**Search over the biaxial strain in the (001) plane for a target density in RuTeS (Cm)**

Calculations with PBEsol (VASP) are used to find the biaxial strain in the (001) plane that brings the density of RuTeS (Cm) to 7.39 g/cm³, within 0.01 g/cm³. Calculations are available only at the following settings: -2, -1, 0, +1 and +2 %.

The search starts at 0 %, giving 7.32 g/cm³. The result so far is too low. Given that stretching a crystal usually lowers its density, -1 % is chosen next and yields 7.40 g/cm³. This lies within the tolerance, and the search ends. By interpolation, the setting for a value of exactly 7.39 g/cm³ is approximately -0.87 %.